### Screening of crystals of three elements for a prescribed formation energy

The formation energy is calculated with PBE+D3(BJ) in VASP for one candidate at a time, until one of 11 crystals of three elements gives -1.060 eV/atom within 0.030 eV/atom.

The table below lists the mean nearest-neighbour distance of every candidate, as obtained in earlier calculations.

\begin{tabular}{lrr}
\hline
candidate & structure & mean nearest-neighbour distance (Å) \\
\hline
InCuCl4 & C2/m & 2.53 \\
WMoSe4 & P-6m2 & 2.53 \\
VOF3 & Pnc2 & 1.78 \\
NbSeS & R3m & 2.51 \\
TiSnTe4 & P2/m & 2.79 \\
HfMoS4 & C2/m & 2.45 \\
TaMoS4 & Pmmn & 2.42 \\
NbPS4 & Cm & 2.29 \\
NbBiCl & P3m1 & 2.70 \\
PdSbI & Pca2\_1 & 2.73 \\
HfMo3S8 & P-6m2 & 2.43 \\
\hline
\end{tabular}

The choice is guided by a trend seen in earlier results for crystals of three elements: the mean nearest-neighbour distance and the formation energy mostly rise together. First, WMoSe4 is calculated. Its formation energy is -0.616 eV/atom. Since the value is too high, TaMoS4 is calculated next for its smaller mean nearest-neighbour distance of 2.42 Å. The result is -1.078 eV/atom. With two runs made in total, this crystal is identified as the one sought.